# Which of the crystals that contain niobium has the wanted density of states near the Fermi level?

The task is to find which of 10 crystals that contain niobium has a density of states near the Fermi level of 0.251 states/eV per atom, within 0.030 states/eV per atom. For this, the density of states near the Fermi level of one candidate after another is calculated with LDA, using SIESTA 5.4.2. The table below gives the mean nearest-neighbour distance for each candidate, as obtained in earlier calculations.

```
candidate  structure  mean nearest-neighbour distance (Å)
TaNb3          Fm-3m                                2.817
TaNbN2          P3m1                                1.966
TaNbH2S6          R3                                1.960
Ta2Nb3N5        R-3m                                2.170
Ta2NbMoC4       Cmm2                                2.207
NbBiTe4        P-6m2                                2.968
Zr4NbN5         R-3m                                2.243
TaNbSe5         I4mm                                2.414
NbRuN2          P3m1                                1.963
NbCrTe4         P2/m                                2.693
```

From earlier results it is known that, for crystals that contain niobium, the density of states near the Fermi level is mostly higher when the mean nearest-neighbour distance is larger. This rule, which is limited to crystals that contain niobium, is followed here.

To begin with, the density of states near the Fermi level of Ta2Nb3N5 is calculated. It is 0.437 states/eV per atom. The value is too high. The next candidate is therefore TaNbN2, whose mean nearest-neighbour distance of 1.966 Å is smaller, and 0.245 states/eV per atom is found for it. This result lies within the tolerance, and the search among the crystals is stopped here after two runs.